Finding a crystal with a set band gap among crystals of space group P3m1

Among 9 crystals of space group P3m1, the aim was a band gap of 1.837 eV to within 0.100 eV. Each candidate was calculated in turn with GLLB-SC in GPAW. All structures had first been relaxed with r2SCAN.

The table gives the mean atomic mass of each candidate, known in advance.

```
candidate  mean atomic mass (u)
Mg4SiGeO8                 23.28
CdPbS2                    95.93
BePb2SeS2                 94.42
CaZnHgS3                  67.04
ZnS                       48.72
GaAl3N4                   25.84
ZnCd3S4                   66.36
Zn2CdSe3                  80.01
MgPbTeSe                 109.52
```

Among crystals of space group P3m1, earlier results had shown that the band gap was mostly smaller where the mean atomic mass was higher. We used this to pick candidates.

First, BePb2SeS2 was calculated and gave 1.615 eV.

The result was below the target, so CaZnHgS3 came next, at a lower mean atomic mass of 67.04 u. It gave 1.820 eV.

This was the crystal being looked for, and the search ended there.